We seek the pressure at which Ba2ZrTiSe6 (Pmm2) has a lattice parameter b of 10.2494 Å, to within 0.0100 Å, and we use PBE in VASP to find it. Our calculations admit no settings other than 0, 1.5, 3 and 6 GPa.

We start the search at 1.5 GPa, which gives 10.1806 Å.

The value so far is too low. Since pressure usually shortens the lattice parameters, the next run moves to 0 GPa, which gives 10.2538 Å.

That meets the target: at 0 GPa the value is 10.2538 Å, after two runs.

To reach exactly 10.2494 Å, interpolation between the runs suggests about 0.09 GPa.